We calculate the band gap of 12 crystals that contain strontium with RPBE in SIESTA, one candidate at a time, until one comes within 0.200 eV of 1.777 eV. We started from structures that had been relaxed with PBE. The table below lists the mean atomic mass of each candidate, which is already known.

<table>
<tr><th>candidate</th><th>mean atomic mass (u)</th></tr>
<tr><td>BaSrTi2S6 (P-6m2)</td><td>51</td></tr>
<tr><td>Ba2SrTi3O9 (P4mm)</td><td>43</td></tr>
<tr><td>Sr2ZrSnO6 (Amm2)</td><td>48</td></tr>
<tr><td>BaSrV2S6 (P-6m2)</td><td>52</td></tr>
<tr><td>Ba2SrSn3O9 (P4/mmm)</td><td>57</td></tr>
<tr><td>SrMnO3 (I4/mcm)</td><td>38</td></tr>
<tr><td>BaSrIn4Bi4 (P-3m1)</td><td>152</td></tr>
<tr><td>NaSr2LaTi4O12 (P-42m)</td><td>36</td></tr>
<tr><td>Sr2ZrSnO6 (I4/m)</td><td>48</td></tr>
<tr><td>SrCo2CO (Fmmm)</td><td>47</td></tr>
<tr><td>SrHfAl2O6 (Imm2)</td><td>42</td></tr>
<tr><td>BaSr2P2O8 (R-3m)</td><td>39</td></tr>
</table>

Earlier results for crystals that contain strontium show that those with a higher mean atomic mass mostly have a smaller band gap. This guides which candidate to try next. For Ba2SrSn3O9, the first candidate, we get 0.475 eV. Since we fell short, the next choice is NaSr2LaTi4O12, with a lower mean atomic mass of 36 u. Its result is 1.838 eV. Since the value is within the tolerance, this is the crystal the search was meant to find.